The task is to pick, from 16 crystals that contain chlorine, one with a density of states near the Fermi level of 0.78 states/eV per atom, allowing 0.05 states/eV per atom either way. The density of states near the Fermi level of each candidate is calculated with LDA in FLEUR, one at a time. Keep in mind that a different method, PBE+D3(BJ), was used to relax the crystal structures before these calculations were done. The table below gives the known mean atomic mass of each candidate.

```
candidate	structure	mean atomic mass (u)
VWAs2Cl2	P-6m2	75.9
ScNbSb2Cl2	P-6m2	75.4
TaBiAs2Cl2	P-6m2	101.8
HfSbCl	P3m1	111.9
TaBi2SbCl2	P-6m2	131.9
YCl	R-3m	62.2
NbBiAs2Cl2	P-6m2	87.1
CuCl2	fluorite	44.8
CuCl2	R-3m	44.8
TaPbPCl	P3m1	113.6
YZrCl2	R3m	62.8
ReMoP2Cl2	P-6m2	69.2
ZrMoPCl	Pmm2	63.4
AlAuPCl	R3m	72.6
Cd2BiCl	R3m	117.3
TaWAs2Cl2	P-6m2	97.6
```

Earlier results for crystals that contain chlorine show that those with a higher mean atomic mass mostly have a lower density of states near the Fermi level. We used this to guide our choice of candidates.

1. The first candidate is HfSbCl, and its density of states near the Fermi level comes out as 0.55 states/eV per atom.
2. We need to bring the value up, so the next crystal should have a lower mean atomic mass. We pick TaBiAs2Cl2 (101.8 u) and get 0.52 states/eV per atom.
3. With TaBiAs2Cl2, the value went the wrong way, contrary to what the rule of thumb suggests. Evidently the mean atomic mass alone does not decide the outcome. We carry on. Since we are below the target, we look for a lower mean atomic mass. For NbBiAs2Cl2 it is 87.1 u, and the result is 0.56 states/eV per atom.
4. Since we are below the target, we look for a lower mean atomic mass. For ScNbSb2Cl2 it is 75.4 u, and the result is 0.77 states/eV per atom.

This crystal is therefore the one we set out to find, with 0.78 states/eV per atom as the target, and no further candidates needed checking.